### Screening crystals of three elements for a target lattice thermal conductivity at 300 K

One candidate at a time, the lattice thermal conductivity at 300 K is calculated with PET-OMAD-S+D3(BJ) in UPET until one of 11 crystals of three elements gives 143.72 W/(m K) within 3.00 W/(m K). Candidates with their known mean atomic mass:

| candidate | mean atomic mass (u) |
|---|---|
| ZnAl2Se4 (I-4) | 62.2 |
| Al2GaP3 (P3m1) | 36.1 |
| Al2GaN3 (P3m1) | 27.6 |
| Ga3AlAs4 (R3m) | 67.0 |
| ScInN2 (I4_1/amd) | 46.9 |
| Al3InN4 (Pmm2) | 31.5 |
| Al3InAs4 (Pmm2) | 61.9 |
| Be2SeS (I-42d) | 32.3 |
| MgZnTe2 (P6_3mc) | 86.2 |
| AlIn2N3 (P-3m1) | 49.8 |
| MgZrN2 (R-3m) | 35.9 |

For crystals of three elements, mean atomic mass and lattice thermal conductivity at 300 K have mostly moved in opposite directions in earlier results: a higher mean atomic mass, a lower lattice thermal conductivity at 300 K. Candidates are picked accordingly.

For MgZrN2, calculated first, the result is 18.96 W/(m K).

Since the value is below the target, Al2GaN3 follows, with its lower mean atomic mass of 27.6 u. It gives 141.98 W/(m K).

This crystal meets the target within tolerance, found after two runs. End of search.